Identifying, among films that contain tin, a crystal with the required ionisation energy

Which of 9 films that contain tin attains an ionisation energy of 6.64 eV, within a tolerance of 0.09 eV? Candidates are calculated in turn, at the PBE level in VASP.

Previous calculations provide the mean nearest-neighbour distance for all of the candidates. These values are given below.

```
candidate         crystal structure    film  mean nearest-neighbour distance (Å)
HfSn3O8(010)                   Cmmm  10.3 Å                                 2.04
SnTe(001)                 rock salt  16.0 Å                                 3.07
SnPbTeS(11-20)                  R3m   6.6 Å                                 2.74
BaSnS2(010)                  P2_1/c   6.2 Å                                 2.70
PbSnS2(10-10)                  R-3m   6.0 Å                                 2.66
Ge2Sn2Te3Se(010)                 Cm  10.8 Å                                 2.76
CdSn2Te3(10-10)               P-3m1  15.5 Å                                 3.00
Na4SnS4(001)                P-42_1c  10.5 Å                                 2.59
CdSnO3(001)                    Pnma   8.3 Å                                 2.12
```

The choice is guided by earlier results for films that contain tin, in which the ionisation energy is mostly lower where the mean nearest-neighbour distance is larger. First in line is CdSn2Te3(10-10), with a calculated ionisation energy of 4.60 eV. As the result falls short of the target, the next candidate should have a smaller mean nearest-neighbour distance. Na4SnS4(001), with 2.59 Å, yields 5.88 eV. To raise the result, a candidate with a smaller mean nearest-neighbour distance is needed, and CdSnO3(001) (2.12 Å) is calculated next, giving 6.59 eV. This is the crystal that was looked for, and no further candidates need be examined.